This search concerns LiHO (P4/nmm) and its mean nearest-neighbour distance. The target is 1.2928 Å, with a tolerance of 0.0006 Å. The setting to vary is the biaxial strain in the (001) plane, and the runs use LDA in SIESTA. Runs can be carried out at -2, -1, 0, +1 and +2 % and at no other settings.

The first run is at 0 %. It gives 1.2989 Å. The last value was too high. It is known that stretching a crystal usually moves its atoms apart. We therefore try −2 %. With this setting the result is 1.2931 Å. The result lies within the tolerance. The search took two runs in total.